At which pressure does the maximum atomic spin moment of VSe (Cmcm) reach 1.865 μB, within 0.010 μB? To answer this I ran calculations with PBEsol in VASP 6.6.1. As it stands, we can compute results at 0, 2, 4 and 8 GPa and at no other settings.

I began at 0 GPa, which gave 2.078 μB. With the extreme setting of the first run giving too high a result, every remaining candidate lay on a single side of it. Of these, 4 GPa was tried next, and the calculation returned 1.980 μB. On a straight line through the two latest runs, the target falls at about 8.7 GPa. The run at 8 GPa, the closest available, gave 1.869 μB. As this is within the tolerance, no further runs were needed. The search took three runs in total.